Pressure at which Ti2MoN3 (Immm) attains the wanted mean nearest-neighbour distance

For Ti2MoN3 (Immm), the pressure giving a mean nearest-neighbour distance of 2.0898 Å within 0.0010 Å is located with r2SCAN calculations in VASP. Only 0, 3, 6 and 12 GPa are supported as settings for new runs.

Starting at 0 GPa, the result is 2.1027 Å. It is known that pressure usually brings the atoms closer together. With the current value too high, 3 GPa was therefore chosen next, and 2.0960 Å was obtained. A straight line through the last two runs reaches the target at about 5.8 GPa. The nearest available setting is 6 GPa, which gives 2.0896 Å. The target of 2.0898 Å is thus met within the tolerance, and the search is concluded after three runs.